The aim is to find which of 12 crystals of three elements has a transverse speed of sound of 1.428 km/s within 0.060 km/s. Calculations with PET-OMat-S in UPET treat the candidates one after the other. For each candidate, the volume per atom is known from earlier calculations, as the following table shows.

```
candidate  structure  volume per atom (Å³)
Ga2InAs3       I-4m2                25.709
Mg4HgTe5         I-4                35.005
AlNiCu          Imm2                12.069
Mn3Ni3Ge2       Amm2                11.816
Cr2NiSe4      spinel                19.492
GaIn2As3       I-4m2                27.658
Ti3NbMn4        C2/m                13.574
Fe2CoPt         Pmmm                12.747
HgCdTe2          R3m                36.699
CdHg5Se6          Pm                30.672
ZnCr4Ga       P4/nmm                12.822
AlCo2Ge2       P-3m1                13.688
```

The choice of candidates follows a trend seen in earlier results for crystals of three elements. In these, a larger volume per atom usually comes with a lower transverse speed of sound.

1. For Mn3Ni3Ge2, the first candidate, the calculation gives 2.657 km/s.
2. This is too high, so we turn to a crystal with a larger volume per atom: CdHg5Se6, with a volume per atom of 30.672 Å³, gives 1.424 km/s.

With this result inside the tolerance, the search identifies this crystal and concludes after two runs.